The target is a minimum optical phonon frequency of 80.03 cm⁻¹ for HfO2 (P4_2/nmc), within 0.60 cm⁻¹, and the setting to find is the shear strain between [001] and [110]. The runs used HSE06 in the unnamed code. The available settings for runs are 0, +1.8, +3.6 and +5.4 %, and no others.

I started at 0 %, which gives 78.35 cm⁻¹. With the first run at the limit of the range giving a value that was too low, every remaining setting lies on one side of it. Next in line was +3.6 %, which gave 85.01 cm⁻¹. With the target between the results at 0 % and +3.6 %, the next setting is +1.8 %, giving 79.97 cm⁻¹. This meets the target of 80.03 cm⁻¹ within the tolerance, and the search stops after three runs. Exactly 80.03 cm⁻¹ would correspond to about +1.82 %, by interpolation between the runs.